For YSe (rock salt), the pressure was sought at which the Fermi velocity equalled 8.76 ×10⁵ m/s to within 0.01 ×10⁵ m/s. The runs used SCAN in GPAW 26.7.0. The workflow allowed runs at 0, 0.5, 1 and 1.5 GPa and at no other settings.

The search began at 1 GPa, which gave 8.70 ×10⁵ m/s. Being too low, the first result alone did not indicate which way to move. A second run at 0 GPa gave 8.58 ×10⁵ m/s. A linear estimate from the last two runs put the target at about 1.50 GPa, so the next run was made at the nearest available setting, 1.5 GPa. It gave 8.75 ×10⁵ m/s. This value was accepted as within the tolerance, which ended the search.